**Search over biaxial strain in the (100) plane for the mean nearest-neighbour distance of CaC2 (I4/mmm)**

CaC2 (I4/mmm), mean nearest-neighbour distance. Want 1.697 Å, within 0.001 Å. Will scan biaxial strain in the (100) plane. PBEsol calculations in Quantum ESPRESSO. We can compute at 0, +0.8, +1.6 and +2.4 % and at no other settings.

Initial setting 0 %. Got 1.687 Å. The result is too low. From physics, stretching a crystal usually moves its atoms apart. So the search goes to +1.6 %. It gives 1.705 Å. By a straight line through the last two points, the target lies at about +0.89 %. The run at +0.8 %, the closest setting available, gives 1.696 Å. The result is within the tolerance. The search is finished after three runs.